# Screening crystals of space group Ima2 for a target density

We look for a crystal with a density of 10.153 g/cm³, within 0.300 g/cm³, among 12 crystals of space group Ima2. Each candidate is calculated separately with r2SCAN, using GPAW. The following table lists the candidates together with their known mean atomic mass.

```
candidate  mean atomic mass (u)
GeSnSeS3                   61.1
TaReSi                    131.7
In2TeS                     97.3
TaNbSi                    100.6
In2Pb2O5                   80.4
GaInTeSe                   97.8
FeSnPb                    127.3
TaRuSi                    103.4
Ba2In2O5                   64.9
GaInSbAs                   95.3
HfTaSi                    129.2
Sr2In2O5                   53.9
```

In earlier results for crystals of space group Ima2, candidates with a higher mean atomic mass have mostly had a higher density. This is used here to narrow the choice. Starting with Sr2In2O5, we obtain 5.722 g/cm³. As the result falls short of the target, we turn to a crystal with a higher mean atomic mass, namely In2Pb2O5 (80.4 u), which yields 8.230 g/cm³. Joining the last two results with a straight line points to a mean atomic mass of about 100.7 u. Among those still untried, TaNbSi (100.6 u) is nearest, and its result is 10.326 g/cm³. The result falls within the tolerance, so this crystal is the one sought, found after three runs.